## Search among crystals of four elements for a wanted formation energy

Aim: among 15 crystals of four elements, find one with a formation energy of -1.296 eV/atom, within 0.060 eV/atom. Candidates are calculated one by one with r2SCAN in GPAW.

Listed below, the mean atomic mass of every candidate, known beforehand.

```
candidate    structure  mean atomic mass (u)
ZrPtSn2S8         C2/m                  65.0
ZrTiNb2N4         P4mm                  47.6
Cd2Sn2Bi3Sb         C2                 151.4
ZrTi2SnS8         C2/m                  46.8
Mg2Zn2SeS3          P1                  44.3
AlIn7Sb2N6          Pm                  72.4
GeSnSb2Te5          Cm                 119.2
Ca2SnPBr3       P4/mmm                  67.1
YHfNO2            Pmma                  62.7
Ta3Mo3C2N           P3                  96.5
CoNi2PtSi4          Pm                  60.5
TaVCN             P3m1                  64.5
Cd6Te4SeS           P3                 108.0
MnCu2GeS4       Pmn2_1                  47.9
VW3Si7Ge            Cm                  72.6
```

Guide for the search: in crystals of four elements, earlier results pair a higher mean atomic mass mostly with a higher formation energy.

For Ta3Mo3C2N, calculated first, the result is -0.530 eV/atom. A lower mean atomic mass should lower the result. Candidate ZrPtSn2S8 (65.0 u) gives -0.782 eV/atom. Since the value is above the target, Mg2Zn2SeS3 follows, with its lower mean atomic mass of 44.3 u. It gives -1.272 eV/atom. This crystal meets the target within tolerance, found after three runs. End of search.